**Locating the strain along [100] under uniaxial stress at which Zr8CN7 (C2/m) reaches a set density**

For Zr8CN7 (C2/m), we look for the strain along [100] under uniaxial stress at which the density equals 6.996 g/cm³ to within 0.006 g/cm³. Each run uses PBE in the unnamed plane-wave code. Only the settings 0, +1.2, +2.4 and +3.6 % can be computed, and the search is restricted to them.

The first run, at 0 %, gives 7.118 g/cm³. So far the result is too high. It is known that stretching a crystal usually lowers its density. This points to +1.2 % as the next setting, which yields 7.078 g/cm³.

The straight line through the last two results meets the target at roughly +3.7 %. Running at the nearest setting, +3.6 %, gives 6.994 g/cm³. With this, the target is met and the search is complete.